Calculations with LDA in FLEUR were made, one candidate at a time, to find which of 8 crystals that contain cobalt had a density of states at the Fermi level of 1.1 states/eV per atom within 0.1 states/eV per atom. The structures used here came from an earlier relaxation with PBE. Each candidate's mean atomic mass, known beforehand, is given in the table below.

```
candidate   structure  mean atomic mass (u)
CoNiRu           I4mm                    73
GaInCo2Cu2      P-6m2                    72
CoSi2        fluorite                    38
Co3Ni2Pd5        Cmmm                    83
FeCoNi           I4mm                    58
Fe5Co3Ni2        Cmmm                    57
CaCoO2         P4/mmm                    33
CoNiMo           I4mm                    71
```

The choice was guided by earlier results for crystals that contain cobalt, in which a higher mean atomic mass mostly went with a higher density of states at the Fermi level. The calculation for CoSi2, taken first, gave 0.4 states/eV per atom. Since the value fell short of the target, CoNiMo, with its higher mean atomic mass of 71 u, was taken next, giving 1.3 states/eV per atom. A straight line through the last two results put the target at a mean atomic mass of about 64 u. Of the candidates left, FeCoNi came nearest, at 58 u, and gave 1.3 states/eV per atom. The result was too high. Next came Fe5Co3Ni2, with a lower mean atomic mass of 57 u, which gave 1.2 states/eV per atom. This was the crystal that was sought, and the search stopped after four runs.